Suppose we need the change in volume per atom of CsCl (rock salt) to be −13.797 %, to within 0.700 %. At which pressure does that happen? Calculations with PBE in CP2K 2026.2 can tell us. Before you choose, check which settings are available. The calculations exist only for 1, 2, 3 and 4 GPa.

The first calculation, at 3 GPa, gives −15.085 %.

That is too low. With only one run, we do not yet know which way to go, so a second run is made at 1 GPa. It gives −6.704 %.

Between 1 GPa and 3 GPa the result crosses the target. A run at 2 GPa, inside that range, gives −11.437 %.

Here no available setting hits the target. Between 2 GPa and 3 GPa, two neighbours, the results fall on either side of −13.797 %, and both miss the tolerance. The nearest result comes from 3 GPa: −15.085 %. A straight-line estimate puts the target at about 2.6 GPa.